Target: a Debye temperature of 127.8 K within 10.0 K, among 13 crystals of four elements. Each candidate is calculated in turn with MACE-MPA-0 in MACE. The mean nearest-neighbour distance of the candidates, from earlier calculations:

| candidate | structure | mean nearest-neighbour distance (Å) |
|---|---|---|
| SiGe2SnO8 | Pm | 1.88 |
| Mg3Si2GeSb6 | P31m | 2.65 |
| Al3Sb3As4P2 | Cm | 2.50 |
| MgZn2Cd3O6 | P31m | 2.05 |
| YScC3N6 | Cm | 1.41 |
| Mg4Te2SeS | P3m1 | 2.63 |
| Ga4CdCuO8 | F-43m | 2.03 |
| MgHfFe2Re2 | Pm | 2.64 |
| CoPtIr2Si4 | Pm | 2.38 |
| GaIn3Cu4O8 | P2/m | 1.93 |
| TaNbAsP | P3m1 | 2.55 |
| LaYTa2O8 | P2 | 2.01 |
| PdPt3Si2Ge2 | Pm | 2.48 |

Among crystals of four elements, those with a larger mean nearest-neighbour distance have mostly had a lower Debye temperature in earlier results, which guides the search. GaIn3Cu4O8 first. Its Debye temperature comes out as 347.7 K. The value is above the target, so the next candidate has a larger mean nearest-neighbour distance. This is PdPt3Si2Ge2 (2.48 Å), which gives 280.8 K. Above the target, so a larger mean nearest-neighbour distance is tried next. Mg3Si2GeSb6, at 2.65 Å, gives 133.4 K. Close enough to 127.8 K, so this is the crystal sought.